Biaxial strain in the (110) plane as a route to a target mean nearest-neighbour distance in V3Pt (Pm-3n)

Calculations with PBE in VASP 6.6.1 are used to find the biaxial strain in the (110) plane at which V3Pt (Pm-3n) has a mean nearest-neighbour distance of 2.4537 Å. A deviation of up to 0.0010 Å is accepted. A run can be set up at -1.5, 0, +1.5 and +3 %, but not at any other setting.

Starting at 0 %, the calculation gives 2.4763 Å. The current result is too high, and stretching a crystal usually moves its atoms apart. The search therefore continues with -1.5 %, which gives 2.4542 Å. This is within the tolerance, and the search ends after two runs.